# Biaxial strain in the (0001) plane as a control parameter for the minimum direct gap of Li2Ta3NbAg2O12 (R3)

The question is at which biaxial strain in the (0001) plane the minimum direct gap of Li2Ta3NbAg2O12 (R3) reaches 2.01 eV, within 0.01 eV. We answer it with PBE calculations in SIESTA 5.4.2. The crystal structures had been relaxed with PBEsol before these calculations. Each run must use one of the settings -1.6, -0.8, 0, +0.8 and +1.6 %. Other settings are not available.

We begin with 0 %, which yields 2.06 eV. This is too high, and one point alone does not tell us which way to move. The second run, at -1.6 %, gives 2.01 eV. The result is within the tolerance, which completes the search. In total we made two runs.